# Screening crystals that contain antimony by volume per atom

Using LDA in CP2K 2026.2, we calculate the volume per atom of 11 crystals that contain antimony one at a time until one comes to 24.349 Å³, within 0.600 Å³. For every candidate we already know the mean atomic mass, given in the following table.

<table>
<tr><th>candidate</th><th>mean atomic mass (u)</th></tr>
<tr><td>ScBi2SbTe6 (R3m)</td><td>135.03</td></tr>
<tr><td>Ga5InSb3P3 (Cm)</td><td>76.80</td></tr>
<tr><td>Ni3Sb (Cu3Au type)</td><td>74.46</td></tr>
<tr><td>Cu3SbS4 (I-42m)</td><td>55.08</td></tr>
<tr><td>Al3BSb2N2 (Pm)</td><td>45.41</td></tr>
<tr><td>AlBSb2 (R3m)</td><td>70.33</td></tr>
<tr><td>MnSbTe3 (C2/m)</td><td>111.90</td></tr>
<tr><td>Ga3SbPN (P3m1)</td><td>62.65</td></tr>
<tr><td>Bi3SbS6 (R3m)</td><td>94.11</td></tr>
<tr><td>Ga3BiSbP (P3m1)</td><td>95.15</td></tr>
<tr><td>Ga2In3Sb5 (R3m)</td><td>109.27</td></tr>
</table>

For crystals that contain antimony, earlier results suggest that the volume per atom is mostly larger where the mean atomic mass is higher. We let this guide the search.

Our first choice is ScBi2SbTe6. Its volume per atom is 31.517 Å³.

Too high, so we move to a lower mean atomic mass and try Ga3BiSbP (95.15 u). Its result is 25.872 Å³.

A linear estimate from the last two results places the target near a mean atomic mass of 84.39 u. The closest remaining candidate is Ga5InSb3P3, at 76.80 u, which gives 24.351 Å³.

This crystal meets the target of 24.349 Å³ within the tolerance, which ends the search after three runs.